PBE+D3(BJ) calculations in SIESTA are used to find the strain along [010] under uniaxial stress at which B5P4N (Cm) has a minimum direct gap of 1.074 eV, to within 0.008 eV. All geometries come from a prior relaxation with PBEsol. The available settings are -3, -2, -1 and 0 %, and no runs can be made at other values.

Run 1 at 0 % yields 1.242 eV.

With the first run at one end of the range and its value too high, there is only one direction left to search. -2 % comes next and yields 1.150 eV.

Drawing a straight line through the last two results gives about -3.7 %. -3 % is the nearest setting and yields 1.078 eV.

Within tolerance at -3 % (1.078 eV). Total: three runs.